The biaxial strain in the (100) plane is varied until the calculated volume per atom of RhRu (C2/m) comes within 0.03 Å³ of 13.72 Å³. All runs use PBE in VASP 6.6.1. The admissible settings for a run are limited to -1.6, -0.8, 0, +0.8 and +1.6 %.

At +1.6 %, the first run yields 14.25 Å³. At this stage the result was too high. It is known that stretching a crystal usually gives it more volume. Accordingly, the search moved to 0 %, where the calculated value was 13.90 Å³. Drawing a straight line through the two latest results gives about -0.82 % for the target. The run is made at -0.8 %, the nearest available setting, and yields 13.73 Å³. This meets the target: at -0.8 % the value is 13.73 Å³, after three runs.

The following table gives all runs in order of execution.

```
strain (%)  volume per atom (Å³)
1.6                        14.25
0                          13.90
-0.8                       13.73
```